**Tuning the mean nearest-neighbour distance of Ni2SbAs (P-6m2) by pressure**

At what pressure is the mean nearest-neighbour distance of Ni2SbAs (P-6m2) equal to 2.447 Å, within 0.002 Å? We answer with PBE+D2 runs in Quantum ESPRESSO. Only the settings 0, 2, 4 and 8 GPa can be used for runs.

At 0 GPa, the first run gives 2.470 Å.

With the value too high and given that pressure usually brings the atoms closer together, the search moves to 2 GPa. Result: 2.458 Å.

The last two runs, joined by a straight line, meet the target at about 3.8 GPa. At 4 GPa, the nearest setting, the result is 2.446 Å.

Close enough to 2.447 Å, within the tolerance. Done.